The task was to determine the pressure that brings the lattice parameter a of TiNiGe (Pnma) to 6.10 Å within 0.01 Å. I used PBEsol in Quantum ESPRESSO for this. As it stands, we can compute results at 0, 3, 6 and 9 GPa and at no other settings.

At 3 GPa, the first calculation gave 6.13 Å.

It is known that pressure usually shortens the lattice parameters. As the value was too high, the next run used 6 GPa, and the result was 6.10 Å.

As this is within the tolerance, no further runs were needed. The search took two runs in total.